Here we search for the biaxial strain in the (001) plane that gives Cu3Au (Cu3Au type) a volume per atom of 13.221 Å³, to within 0.010 Å³. The calculations are done with PET-MAD-S 1.6, using UPET. Before we look for an answer, keep in mind that calculations can only be run at a fixed set of settings, namely 0, +1.2, +2.4 and +3.6 %.

The first run, at 0 %, gives 13.121 Å³. Let us use what we know from physics. The current value is too low, and stretching a crystal usually gives it more volume. That points us toward +1.2 %, and the calculation gives 13.220 Å³. Because this is within the tolerance, the search is finished after two runs.